Calculations with the unnamed plane-wave code at the r2SCAN level are used to find the biaxial strain in the (100) plane at which TiTaSi4 (P2/c) has a density of 6.72 g/cm³ ± 0.02 g/cm³. Calculations are available only at -1.5, -0.75, 0, +0.75 and +1.5 %.

The first run, at +0.75 %, gives 6.58 g/cm³.

0 % is chosen next. The value so far is too low, and stretching a crystal usually lowers its density. The run with 0 % gives 6.65 g/cm³.

A linear estimate based on the last two runs gives -0.75 %. The closest available setting is -0.75 %. It yields 6.73 g/cm³.

The result matches 6.72 g/cm³ within the tolerance. The search ends after three runs.